Target: a Debye temperature of 202.8 K, within 20.0 K. Candidates: 11 crystals of space group F-43m. Method: PBEsol in GPAW, one crystal per run. Previous calculations provide the mean nearest-neighbour distance for every candidate:

| candidate | mean nearest-neighbour distance (Å) |
|---|---|
| TiInFeCo | 2.5873 |
| LiTiFePt | 2.5577 |
| LuInCuAu | 2.8803 |
| CsRbSnCl6 | 2.7048 |
| TiVIrMo | 2.6412 |
| Na2AgSn | 3.0399 |
| LiBeCuIr | 2.4017 |
| TiTaIrMo | 2.7148 |
| CsNaGeCl6 | 2.5032 |
| MgAl4CdO8 | 1.9483 |
| Mg4TiSnO8 | 1.9470 |

In earlier results for crystals of space group F-43m, candidates with a larger mean nearest-neighbour distance mostly showed a lower Debye temperature. That trend guides the selection here. Starting with TiVIrMo, we obtain 451.0 K. That is above the target, so the next candidate should have a larger mean nearest-neighbour distance: Na2AgSn, whose mean nearest-neighbour distance is 3.0399 Å. It gives 212.4 K. That meets the requirement, and this crystal is the one the search was after. The search took two runs.